The target is a mean nearest-neighbour distance of 2.4115 Å for Ga4SbAs2P (Cm), within 0.0040 Å. The setting to vary is share of Ga replaced by Al. Each run uses GFN1-xTB in tblite 0.8.0. The settings at which a calculation may be performed are restricted to 0, 25, 50 and 75 %.

At 0 %, the first run yields 2.4822 Å.
An end setting was tried first, and the value was too high. The remaining settings all lie on one side of it. Next comes 25 %, which gives 2.4592 Å.
Draw a straight line through the last two results. It meets the target near 77 %. The closest setting is 75 %, which gives 2.4114 Å.
The value is close enough to the target. No further runs are needed.